Mean nearest-neighbour distance of LaS (rock salt) as a function of pressure

The question is which pressure brings the mean nearest-neighbour distance of LaS (rock salt) to 2.9076 Å, within 0.0010 Å. It is answered with PET-OMAD-S in UPET 0.3.1. The data set covers 0, 0.5, 1, 1.5 and 2 GPa and no other settings.

At 0 GPa, the first run gives 2.9121 Å.

The current value is too high. The next setting is 0.5 GPa, because pressure usually brings the atoms closer together. The result is 2.9077 Å.

That is within the tolerance. In total the search took two runs.